Using rigid-ion Morse in LAMMPS, we calculate the Young's modulus of 12 crystals that contain silicon one by one until one comes within 8.0 GPa of 203.0 GPa. We start from the volume per atom of the candidates, which earlier calculations have already provided.

```
candidate       structure  volume per atom (Å³)
Si2SnO6                C2                14.823
SnSiO4            P-42_1m                10.079
ZnSi2SnO7              C2                11.466
Mg3NiSi2O8         Pmc2_1                10.502
MgZnSi2O6              Cm                10.043
Mg4SiSnO8            C2/m                10.881
SiGe3Sn4O16          Immm                10.498
ZrSiGeSnO8            P-1                10.536
MgZn3Si2Sn2O12         R3                10.178
SrNiSi2O6            C2/c                11.742
Zr2TiSiO8            Cmm2                11.055
SiO2                Fd-3m                17.010
```

To choose among the candidates, we lean on earlier results for crystals that contain silicon. In those, a larger volume per atom mostly came with a lower Young's modulus.

Starting with Zr2TiSiO8, we get 336.1 GPa. That is too high, so we pick a crystal with a larger volume per atom next: Si2SnO6, whose volume per atom is 14.823 Å³. It gives 35.3 GPa. That is too low, so we pick a crystal with a smaller volume per atom next: ZnSi2SnO7, whose volume per atom is 11.466 Å³. It gives 206.6 GPa. This is close enough to the target of 203.0 GPa, so the search ends with this crystal after three runs.